Calculations with SG4, performed in VASP, are used to find the share of Bi replaced by As that brings the density of Bi4Te3 (C2/m) to 8.7 g/cm³ within 0.1 g/cm³. The settings accessible to the calculations are restricted to 0, 37.5, 62.5, 75 and 100 %.

The first calculation, at 100 %, gives 6.6 g/cm³.

With the first run placed at the extreme setting and its value too low, all remaining candidates lay on one side. Of these, 62.5 % was calculated next and yielded 7.6 g/cm³.

Assuming a linear dependence between the last two points, the target would be reached at about 21 %. At 37.5 %, the nearest setting available, 8.0 g/cm³ is obtained.

Since the last step was in the right direction but insufficient, the setting is moved on to 0 %, giving 8.7 g/cm³.

The result therefore agrees with the target of 8.7 g/cm³ within the tolerance, so no further runs were made. In total, four runs were required.

A complete list of the runs, arranged in the sequence in which they were carried out, is given in the table below.

| share replaced (%) | density (g/cm³) |
|---|---|
| 100 | 6.6 |
| 62.5 | 7.6 |
| 37.5 | 8.0 |
| 0 | 8.7 |